The question was at which biaxial strain in the (001) plane the volume per atom of MnFeCo3Ni3 (P4mm) reached 10.780 Å³, within 0.020 Å³. I answered it with calculations using PBEsol in VASP 6.6.1. Runs were possible at 0, +1.2, +2.4 and +3.6 % and at no other settings.

The starting point was 0 %, and the run there gave 10.562 Å³. Since stretching a crystal usually gives it more volume and the current value was too low, the next run went to +2.4 %. That run gave 10.782 Å³. Since that was close enough to 10.780 Å³, no further runs were needed. An interpolation between the calculated points gave about +2.38 % for exactly 10.780 Å³.